# Searching crystals of two elements for a target Drude plasma energy

The goal is a Drude plasma energy of 7.85 eV, within 0.20 eV, found among 15 crystals of two elements. The Drude plasma energy of each candidate is calculated in turn with PBE in Quantum ESPRESSO 7.5.

Here is the Fermi velocity of each candidate, from earlier calculations.

| candidate | structure | mean Fermi velocity (×10⁵ m/s) |
|---|---|---|
| ZrHf | WC type | 3.2 |
| YBi | rock salt | 7.0 |
| Cu3Au | Cu3Au type | 8.5 |
| HgBi2 | P6/mmm | 9.6 |
| YZn | CsCl type | 3.0 |
| CsO2 | I4/mmm | 0.8 |
| CuPt | P4/mmm | 4.1 |
| LiHg | CsCl type | 11.6 |
| YS | rock salt | 8.6 |
| CaSi2 | CdI2 type | 6.4 |
| VB2 | P6/mmm | 4.8 |
| TiFe | CsCl type | 4.2 |
| IrRu | P-3m1 | 5.0 |
| FePt | P4/mmm | 5.0 |
| VNi2 | Immm | 3.3 |

Among crystals of two elements, a higher Fermi velocity has mostly gone with a higher Drude plasma energy in earlier results. That guides the choice here.

The first candidate is ZrHf. Its Drude plasma energy comes out at 3.78 eV.

The value falls short, so we pick YS, with a higher Fermi velocity of 8.6 ×10⁵ m/s. Its result is 6.72 eV.

The linear estimate is a Fermi velocity of about 10.7 ×10⁵ m/s. LiHg, whose Fermi velocity is 11.6 ×10⁵ m/s, comes nearest and gives 7.98 eV.

This crystal meets the target, and we stop.